11 crystals that contain aluminium are candidates. Target volume per atom: 10.554 Å³, within 0.500 Å³. Each is calculated in turn with SevenNet-l3i5 in SevenNet 0.13.0.

Each candidate with its known mean atomic mass:

| candidate | structure | mean atomic mass (u) |
|---|---|---|
| ScAlO3 | R-3c | 24.0 |
| Al2Ga5BiO12 | R3 | 40.2 |
| La2ScAlO6 | C2/m | 44.6 |
| AlSb3As4 | Pmm2 | 86.5 |
| AlN | zinc blende | 20.5 |
| GdAlO3 | C2/m | 46.4 |
| Al2PbO4 | Ama2 | 46.5 |
| Al2CuSe4 | spinel | 61.9 |
| MnAlCoCu | P4mm | 51.1 |
| SmAlGe | I4_1md | 83.3 |
| YTiAl2O6 | R32 | 28.7 |

Among crystals that contain aluminium, a higher mean atomic mass has mostly gone with a larger volume per atom in earlier results. The choice follows this. AlSb3As4 first: 25.267 Å³. To bring the result down, YTiAl2O6 was tried, having a lower mean atomic mass of 28.7 u. It gives 9.942 Å³. The value lies below the target, and a candidate with a higher mean atomic mass is taken: Al2Ga5BiO12 (40.2 u), which gives 10.447 Å³. It is within tolerance, so this is the crystal sought.